# The Young's modulus of crystals that contain gallium: locating a chosen value

Which of 10 crystals that contain gallium has a Young's modulus of 74.4 GPa, within 3.0 GPa? The Young's modulus is calculated with PET-OMat-S in UPET for one candidate at a time.

Values of the mean nearest-neighbour distance for all candidates are available from earlier calculations and appear below.

```
candidate          mean nearest-neighbour distance (Å)
GdGa2Ni (Cmmm)                                    2.57
AlGa2AsP2 (P3m1)                                  2.40
Al2Ga4As5P (Cm)                                   2.45
GaInBiAs (R3m)                                    2.61
BaZn2Ga2 (P4/nmm)                                 2.83
AlGaBN3 (P3m1)                                    1.74
Ga2InAs3 (Imm2)                                   2.52
GaInSbP (Pmm2)                                    2.56
Ga5AsP3N (Cm)                                     2.24
Ga2NiSe4 (I-42m)                                  2.39
```

The choice is guided by earlier results for crystals that contain gallium: in these, a larger mean nearest-neighbour distance mostly comes with a lower Young's modulus.

To begin with, GaInBiAs is calculated and yields 57.2 GPa. Too low a result calls for a smaller mean nearest-neighbour distance, and Ga2InAs3, with 2.52 Å, gives 78.3 GPa. Linear estimation from the last two results suggests a mean nearest-neighbour distance of about 2.54 Å. Nearest among those left is GaInSbP, with 2.56 Å, which gives 69.5 GPa. No crystal was found. According to the guiding rule and the values computed so far, the wanted structure should have a mean nearest-neighbour distance between 2.52 Å and 2.56 Å, but no untried candidate has a value in that range. The closest result was the 78.3 GPa obtained for Ga2InAs3.